Which of these 14 crystals that contain lithium has a transverse speed of sound of 3.122 km/s, within 0.080 km/s? We find out by calculating one candidate after another with r2SCAN+D3(BJ) in GPAW 26.7.0. The table lists the volume per atom of every candidate, taken from earlier calculations.

```
candidate     structure  volume per atom (Å³)
LiPSe2               Cc                  21.0
Li6IBrCl4          Cmmm                  18.9
Li3BrCl2         I4/mmm                  17.6
Li3P              Fm-3m                  12.7
LiMg2Ag         Heusler                  17.8
LiMg2Hg         Heusler                  18.7
Li2Te      antifluorite                  22.5
Li3As             Fm-3m                  13.8
LiPSe2             C2/m                  20.8
LiInS2            I-42d                  22.4
LiZnP      half-Heusler                  15.1
LiZnAs     half-Heusler                  16.8
LiInTe2           I-42d                  32.5
Li2Se      antifluorite                  17.5
```

Earlier results for crystals that contain lithium show that those with a larger volume per atom mostly have a lower transverse speed of sound. That guides the choice here.

The first crystal calculated is LiInS2. Result: 2.262 km/s.

The value falls short. A smaller volume per atom should help, so LiMg2Ag, at 17.8 Å³. It gives 2.850 km/s.

On a straight line through the last two points, the target needs a volume per atom of roughly 15.7 Å³. Nearest among those left: LiZnP, at 15.1 Å³. It gives 3.986 km/s.

A straight line through the last two results puts the target at a volume per atom of about 17.2 Å³. Of the candidates left, Li2Se comes nearest, at 17.5 Å³, and gives 3.161 km/s.

That fits, so the search stops with this crystal after four runs.